At which strain along [11-20] under uniaxial stress does the uniaxial stress of Se (P3_121) come to -0.520 GPa, within 0.050 GPa? We answer this with PBE+D3(BJ) calculations in VASP. Calculations are available only at -2, -1, +1 and +2 %.

A first run at -1 % returns -0.244 GPa. It is known that more stretching needs more tensile stress. As the result was too high, the search moved to -2 % and obtained -0.524 GPa. With this, the search for -0.520 GPa is complete after two runs.